For Bi (R-3m), the question was at which biaxial strain in the (10-10) plane its volume per atom would equal 35.98 Å³, within 0.09 Å³. It was answered with r2SCAN calculations run in VASP 6.6.1. No runs were possible at settings other than -2, -1, 0, +1 and +2 %.

A first run was made at 0 %, giving 36.69 Å³. At this point the result was too high. It is known that stretching a crystal usually gives it more volume, so the search moved to -1 %. This gave 36.25 Å³. A straight line through the last two runs reached the target at about -1.6 %. The nearest available setting was -2 %, which gave 35.79 Å³. Since -2 % and -1 % are neighbouring settings and their results enclosed 35.98 Å³, no further runs were possible. Neither was within the tolerance. The closest value, 35.79 Å³, came from -2 %, and a straight line between the two results reached the target at about -1.6 %.